# Search among aluminium-doped crystals that contain carbon for a target maximum gap near the Fermi level

A crystal with a maximum gap near the Fermi level of 0.895 eV, to within 0.100 eV, is to be found among 12 aluminium-doped crystals that contain carbon. Each candidate is calculated in turn with PBE in VASP.

For each candidate, the change in volume per atom had already been calculated. These values are collected in the table below.

```
candidate  crystal structure                                                                 defect  change in volume (%)
Si5PbC6                 P3m1                                             Al-doped, cell of 36 atoms                 0.717
TiSiC2                  P3m1                                             Al-doped, cell of 48 atoms                 0.722
SiC                   P6_3mc                                             Al-doped, cell of 32 atoms                 1.024
Si4SnC5                 P3m1                                             Al-doped, cell of 40 atoms                −1.980
SiPbC2                 P-4m2                                             Al-doped, cell of 32 atoms                 1.201
HfC              zinc blende                                             Al-doped, cell of 32 atoms                −1.438
Si2SnC3                 P3m1                                             Al-doped, cell of 24 atoms                −3.072
C                    diamond                                             Al-doped, cell of 54 atoms                 3.409
HfSiC2                  P3m1                                             Al-doped, cell of 32 atoms                 1.148
SnC                 wurtzite  Al-doped, −0.75% biaxial strain in the (0001) plane, cell of 36 atoms                −0.486
TiSi3C4                 P3m1                                             Al-doped, cell of 32 atoms                 1.076
MgCdC2O6                 R-3                                             Al-doped, cell of 40 atoms                 2.178
```

Earlier results for aluminium-doped crystals that contain carbon show that those with a larger change in volume per atom mostly have a larger maximum gap near the Fermi level. This was used to guide the choice of candidates.

For the first candidate, Al-doped HfSiC2, a value of 1.025 eV is found. The last value lies above the target. Moving to a smaller change in volume per atom, Al-doped SiC (1.024 %) is calculated, and 2.056 eV is obtained. Against expectation, Al-doped SiC gives a value further from the target. The change in volume per atom thus does not account for everything, and further candidates are calculated. A crystal with a smaller change in volume per atom is required, as the last value is too high. Al-doped SnC, whose change in volume per atom is −0.486 %, yields 0.940 eV. The target 0.895 eV is thereby met, so this crystal was taken as the one looked for.